At which biaxial strain in the (001) plane does the Fermi velocity of MnInNi2 (Heusler) come to 4.41 ×10⁵ m/s, within 0.02 ×10⁵ m/s? We answer this with PBE calculations in GPAW. We can only run the calculation at -2.4, -1.6, -0.8 and 0 %.

Our first run is at 0 % and gives 4.63 ×10⁵ m/s.
A first run at the outermost setting gave a value that was too high. The only way to go from there is toward the other end, so we tried -0.8 % next and got 4.52 ×10⁵ m/s.
The linear estimate from the last two runs is about -1.60 %. The nearest setting we can use is -1.6 %, and it gives 4.41 ×10⁵ m/s.
This is close enough to the target of 4.41 ×10⁵ m/s, and the search ends after three runs.